For BeCo (CsCl type), find the thickness of a film with (110) faces at which the density of states near the Fermi level comes to 1.258 states/eV per atom within 0.010 states/eV per atom. Each run is a calculation with PBEsol in Quantum ESPRESSO 7.5. Results can be obtained for 3.6, 7.3, 10.9 and 14.5 Å, and for no other settings.

Starting at 10.9 Å, the result is 0.982 states/eV per atom. Since the value is too low and a single run gives no direction, a second run follows at 3.6 Å, with 1.252 states/eV per atom. Here the result meets the target of 1.258 states/eV per atom within the tolerance, and the search is finished.